**Finding a target band gap for S (R-3) by varying the pressure**

At which pressure does the band gap of S (R-3) reach 1.83 eV, within 0.03 eV? We answer this with calculations using r2SCAN in Quantum ESPRESSO 7.5. The structures used here were relaxed beforehand with HSE06+D3, another method. Runs are available at 0, 2, 4 and 8 GPa and at no other settings.

Our starting point is 0 GPa, which gives 2.50 eV. The value from the first run, made at the end of the range, is too high. The remaining settings all lie on one side, so 2 GPa comes next. It yields 2.20 eV. A straight line through the last two runs reaches the target at about 4.5 GPa. The nearest available setting is 4 GPa, which gives 2.07 eV. The straight line through our last two points crosses the target near 7.7 GPa. Running at 8 GPa, the closest setting, gives 1.83 eV. This result is close enough to the target, so the search stops after four runs.